We look for the strain along [001] under uniaxial stress that gives SiC (zinc blende) a volume per atom of 10.260 Å³, to within 0.010 Å³. Each run is an EDIP calculation in LAMMPS. The choice of settings is fixed. Calculations can be done at -2.4, -1.2, 0, +1.2 and +2.4 %, and at no other values.

First try: -1.2 %. This gives 10.319 Å³.

We know that stretching a crystal usually gives it more volume. The current value is too high. This points to -2.4 % as the next setting. The result is 10.265 Å³. This is within the tolerance. The search ends.